The task is to find the biaxial strain in the (001) plane at which ZnI2O6 (P2_1) has a density of 5.41 g/cm³. A result within 0.01 g/cm³ counts. We use PBEsol in VASP. Keep in mind that we cannot pick any setting we like. Runs exist for -1.5, -0.75, 0, +0.75 and +1.5 % and nothing else.

We start at 0 %. The result is 5.38 g/cm³.

So far the value is too low. Since stretching a crystal usually lowers its density, the search moves to -1.5 %. That run gives 5.48 g/cm³.

A linear estimate from the last two runs puts the target near -0.45 %. We take the closest setting we have, -0.75 %. The result is 5.43 g/cm³.

None of the settings gives a result within the tolerance. The target of 5.41 g/cm³ is bracketed by the neighbours -0.75 % and 0 %. Of these, -0.75 % comes closest, with 5.43 g/cm³. If we join the two results by a straight line, the target sits at about -0.45 %.